Formation energy among crystals that contain zirconium

Which of these 9 crystals that contain zirconium reaches a formation energy of -3.1234 eV/atom? A miss of up to 0.1000 eV/atom is allowed. We compute the formation energy of one candidate after another, using WC in SIESTA.

Below is the mean nearest-neighbour distance for each candidate. These values come from earlier calculations.

| candidate | mean nearest-neighbour distance (Å) |
|---|---|
| Zr2HfPb3O9 (Pm) | 2.1183 |
| BaSr2Zr3O9 (Cmmm) | 2.2308 |
| BaZr2PbO6 (Amm2) | 2.1784 |
| ZrTi2TaSi4 (Pmmm) | 2.5975 |
| ZrHfPb2O6 (P4/mmm) | 2.2344 |
| ZrHf2TaN4 (I-4m2) | 2.2342 |
| ZrNi2Sn (P6_3/mmc) | 2.5904 |
| Zr2HfTiO8 (C222) | 2.0080 |
| ZrHfNb2O8 (Pm) | 2.0724 |

We use a rule from earlier results for crystals that contain zirconium. A larger mean nearest-neighbour distance usually comes with a higher formation energy. This guides the choice.

Zr2HfPb3O9 comes first. Its formation energy is -2.6471 eV/atom. The result is above the target. We move to Zr2HfTiO8, with a smaller mean nearest-neighbour distance of 2.0080 Å. Its result is -3.4782 eV/atom. The last two results, joined by a straight line, point to a mean nearest-neighbour distance of roughly 2.0551 Å. Next: ZrHfNb2O8 (2.0724 Å), result -3.0874 eV/atom. The search ends with ZrHfNb2O8, at -3.0874 eV/atom, after three runs.